The biaxial strain in the (11-20) plane at which Zn (hcp) reaches a given Fermi velocity

This part of the data set asks at which biaxial strain in the (11-20) plane the Fermi velocity of Zn (hcp) reaches 13.066 ×10⁵ m/s, within 0.090 ×10⁵ m/s. The answer comes from calculations with LDA in CP2K. The settings covered by the runs are 0, +1.5, +3 and +4.5 %. No other settings can be checked with this data.

The search starts at 0 %, where the result is 14.997 ×10⁵ m/s. The first run used a setting at one end of the available range, and its value came out too high. Only settings on one side of it remain, so the next run uses +1.5 %. It gives 14.741 ×10⁵ m/s.

Moving further in the same direction, the run at +3 % gives 13.987 ×10⁵ m/s. Drawing a straight line through the last two results puts the target near +4.8 %. The closest setting that can be used is +4.5 %, and it gives 13.108 ×10⁵ m/s. This is within the tolerance, and the search ends after four runs.